### Screening crystals that contain indium for a chosen volume per atom

Among 11 crystals that contain indium, we look for one whose volume per atom equals 20.9 Å³ to within 0.7 Å³. The volume per atom is calculated with PBE in VASP 6.6.1, one candidate after another. We already know the mean atomic mass of all the candidates, and it is given in the following table.

\begin{tabular}{lrr}
\hline
candidate & structure & mean atomic mass (u) \\
\hline
InBSb2 & R3m & 92 \\
Sr2Mn3In4Pb & P-4m2 & 101 \\
In4BiAsP2 & R3m & 101 \\
Ba3SrTa2In2O12 & I4mm & 64 \\
AlInAs2 & P-4m2 & 73 \\
InCuSn2O6 & R3 & 51 \\
Sc2GaInSe6 & P-3m1 & 75 \\
Al2In2Sb3As & Pmm2 & 90 \\
Zn5In & R32 & 74 \\
LiIn2Pt & Heusler & 108 \\
Al2In3Sb5 & C2 & 101 \\
\hline
\end{tabular}

Earlier results for crystals that contain indium show that those with a higher mean atomic mass mostly have a larger volume per atom, and this guides our choice among the candidates.

We start with In4BiAsP2, whose volume per atom comes out as 30.3 Å³. As the last result is too high, we pick Zn5In, whose mean atomic mass of 74 u is lower, and find 17.9 Å³. By a linear estimate from the last two results, the target should lie at a mean atomic mass of about 81 u. The candidate left that comes nearest is Sc2GaInSe6, with 75 u, and its result is 26.7 Å³. At this point the search can go no further. The rule we have followed, together with what the calculations have shown, puts the mean atomic mass of the wanted crystal somewhere between 74 u and 75 u, yet none of the remaining candidates lies there. Of everything computed in the three runs, the value for Zn5In came closest, at 17.9 Å³.